Which of the films with (110) faces has the ionisation energy I want?

My aim was a crystal with an ionisation energy of 8.747 eV, within 0.200 eV, chosen from 11 films with (110) faces. I calculated each candidate's ionisation energy in turn with r2SCAN in VASP. I used crystal structures that had already been relaxed with LDA. The table below lists the band gap for every candidate, taken from earlier calculations.

```
candidate	crystal structure	film	band gap (eV)
ZrSnS4(110)	Imma	7.6 Å	1.2
SiC(110)	zinc blende	9.2 Å, H-capped	2.4
BP(110)	–	8 Å, P at the surface	0.7
MgZnO2(110)	P4/mmm	12.6 Å	2.0
Ga2S3(110)	Imm2	13.7 Å	2.8
InAlN2(110)	I-42d	9.9 Å	1.5
CdO(110)	zinc blende	7.1 Å	0.8
SiO2(110)	C222_1	4.3 Å	6.4
ScAlN2(110)	P4/mmm	12.8 Å	1.6
NbBO4(110)	I4_1/amd	8.7 Å	3.2
SnPb2TeSe2(110)	I4/mmm	9.2 Å	0.4
```

For films with (110) faces, earlier results show a clear tendency: a larger band gap mostly comes with a higher ionisation energy. I let this guide the choice.

First up is SiC(110), with an ionisation energy of 5.309 eV.

Since the value is too low, I chose SiO2(110), with a band gap of 6.4 eV, which is larger. The result is 8.773 eV.

So this is the crystal the search was meant to find.